Finding the right strain along [001] under uniaxial stress for a chosen volume per atom in WMoTe4 (Pmma)

The task is to find the strain along [001] under uniaxial stress at which WMoTe4 (Pmma) has a volume per atom of 26.766 Å³, within 0.020 Å³, using rVV10 calculations in the unnamed plane-wave code. Not every setting is open to calculation. Runs can be carried out at -1, -0.5, 0, +0.5 and +1 % only.

Starting at 0 %, the calculation gives 26.620 Å³. The result so far is too low, and physics points the way: stretching a crystal usually gives it more volume. Moving accordingly to +0.5 % gives 26.693 Å³. A straight line through the last two runs reaches the target at about +1.00 %. The nearest available setting is +1 %, which gives 26.768 Å³. That meets the target within the tolerance, so no further runs are needed.